The aim is to find the biaxial strain in the (0001) plane at which the in-plane stress of ZnGaAsS (R3m) reaches 1.298 GPa, within 0.300 GPa. This is determined by calculations with r2SCAN+D3(BJ)-ATM in the unnamed code. Runs can be performed at -1.6, -0.8, +0.8 and +1.6 %, and at no other setting.

At −1.6 %, the first run yields −2.884 GPa. It is known that more stretching needs more tensile stress. As the value was too low, the search moved to +0.8 %, and the result was 1.332 GPa. The result agrees with the target of 1.298 GPa within the tolerance, so no further runs were made. By interpolation between the runs, the value 1.298 GPa corresponds to about +0.781 %.